# Finding the share of Ga replaced by In that gives Ga2O3 (R-3c) a set density

The task is to set the share of Ga replaced by In so that the density of Ga2O3 (R-3c) is 6.82 g/cm³, give or take 0.04 g/cm³. We use PET-MAD-S 1.6+D3(BJ) calculations in UPET 0.3.1. Only the following settings are possible for the runs: 0, 25, 50, 75 and 100 %.

We begin with a run at 50 %. It gives 7.09 g/cm³.

This is too high. One run does not show which way to go. So we make a second run at 25 %. It gives 6.79 g/cm³. This is within the tolerance of the target, so the search ends.